## Setting the in-plane stress of Ru9Re (P-6m2) through the biaxial strain in the (0001) plane

This section determines, by calculation with LDA in GPAW, the biaxial strain in the (0001) plane that gives Ru9Re (P-6m2) an in-plane stress of 4.0 GPa to within 0.8 GPa. At settings other than -1, -0.5, +0.5 and +1 %, no runs could be done.

Starting at −0.5 %, one obtains −4.0 GPa. It is known that more stretching needs more tensile stress. With the current value too low, the search therefore moves to +0.5 %, where the result is 3.8 GPa. The deviation from the target is now within the tolerance, and the search is concluded.